Sought: a crystal among 10 crystals of space group P3m1 with a minimum direct gap of 3.39 eV, to within 0.08 eV. Calculations use AM05 in ABINIT 10.8.3, one candidate after another. Earlier calculations supply the mean nearest-neighbour distance for all candidates, which are listed here.

```
candidate	mean nearest-neighbour distance (Å)
AlBSbP	2.16
YAlBN3	1.79
HfSiC2	1.94
AlInBN3	1.76
ScAlBN3	1.76
Mg2TeSe	2.64
InBSbP	2.20
GaBSbP	2.15
AlGaBN3	1.73
GaAlN2	1.91
```

Earlier results for crystals of space group P3m1 link mean nearest-neighbour distance and minimum direct gap: where the mean nearest-neighbour distance is larger, the minimum direct gap is mostly smaller. This rule guides the search.

The search starts with InBSbP, which gives 0.51 eV. Too low, so the search moves to a smaller mean nearest-neighbour distance. AlGaBN3, at 1.73 Å, gives 3.35 eV. Its result matches the target of 3.39 eV within the tolerance, and the search stops after two runs.